Of 12 crystals of space group Pmm2, we looked for one with a longitudinal speed of sound of 5.0 km/s to within 0.1 km/s, calculating the longitudinal speed of sound with SevenNet-0 in SevenNet 0.13.0 for one candidate at a time. Each candidate's mean nearest-neighbour distance, taken from earlier calculations, is given in the table.

```
candidate  mean nearest-neighbour distance (Å)
HfTiW2Si4                               2.5926
BaHf2PbO6                               2.1993
TiMoN2                                  2.1509
ZrMoN2                                  2.2279
TaNbCN                                  2.2569
Al5InAs6                                2.4915
AgPtMo2                                 2.6911
NiCu5Sn2                                2.6230
HfMoN2                                  2.2143
Zr2TaNbN4                               2.2372
BaZr2SnO6                               2.1723
VWSiN                                   2.2152
```

For crystals of space group Pmm2, a larger mean nearest-neighbour distance had mostly come with a lower longitudinal speed of sound in earlier results, so the search followed that trend. The first candidate was BaZr2SnO6, with a longitudinal speed of sound of 5.7 km/s. To bring the value down, we picked TaNbCN, with a larger mean nearest-neighbour distance of 2.2569 Å, and obtained 6.4 km/s. Contrary to the rule of thumb, TaNbCN took the result further from the target. The mean nearest-neighbour distance alone did not decide the outcome, and we continued. To bring the value down, we picked Al5InAs6, with a larger mean nearest-neighbour distance of 2.4915 Å, and obtained 5.1 km/s. This was the crystal being looked for, and the search ended there.